For MgCdHF3 (Cmcm), the minimum direct gap is to reach 4.443 eV, within 0.006 eV. The biaxial strain in the (001) plane needed for this is found with PBEsol calculations in GPAW. Runs are available only at 0, +0.5, +1 and +1.5 %.

The first setting is +0.5 %. It gives 4.478 eV. The result is too high, but one run cannot show which way to move. A second run at +1 % gives 4.442 eV. The result is close enough to the target. The search took two runs. Interpolating between the runs gives about +0.986 % for exactly 4.443 eV.